# Searching crystals that contain manganese for a target net spin moment per atom

Among 13 crystals that contain manganese, we look for one whose net spin moment per atom equals 0.36 μB to within 0.06 μB. The net spin moment per atom is calculated with r2SCAN in VASP 6.6.1, one candidate after another. The crystal structures used here had been relaxed beforehand with PBE. The table below gives the density of states near the Fermi level of every candidate, taken from earlier calculations.

| candidate | DOS within 0.2 eV of the Fermi level (states/eV per atom) |
|---|---|
| MnFe4Ni3Pd2 (P4mm) | 0.7 |
| GdMn2Ge2 (I4/mmm) | 0.6 |
| MnCo2Pd (P4mm) | 0.8 |
| Mn6PdRuN2 (P4/mmm) | 0.8 |
| Li2MnZnO4 (P-6m2) | 0.5 |
| Mn3Ni3Sn2 (Pm) | 0.5 |
| Mn6AlGaC2 (Fm-3m) | 0.6 |
| TiMnPb2O6 (P4/mmm) | 0.1 |
| Mn3Al3IrSn (P-6m2) | 0.7 |
| MnAu2 (I4/mmm) | 0.3 |
| MnMoB2 (I4_1md) | 0.4 |
| Mn2Fe3CoNi4 (P4mm) | 0.6 |
| MnAlInCu (P4mm) | 0.4 |

Since earlier results for crystals that contain manganese mostly pair a higher density of states near the Fermi level with a larger net spin moment per atom, we can use the density of states near the Fermi level to steer the search among these candidates. Beginning with Mn6PdRuN2, we find a net spin moment per atom of 1.98 μB. As the last result is too high, we pick MnMoB2, whose density of states near the Fermi level of 0.4 states/eV per atom is lower, and find 0.63 μB. The straight line through the two most recent results reaches the target at a density of states near the Fermi level of about 0.3 states/eV per atom. Choosing the nearest remaining crystal, MnAu2 with 0.3 states/eV per atom, we find 1.40 μB. The rule of thumb fails for MnAu2, whose result lies further from the target, and this reminds us that the density of states near the Fermi level is not the only influence. We carry on with the search. Since the result is too high, TiMnPb2O6 comes next. Its density of states near the Fermi level of 0.1 states/eV per atom is lower. The calculation gives 0.30 μB. This crystal thus meets the target of 0.36 μB within the tolerance, and the search is complete after four runs.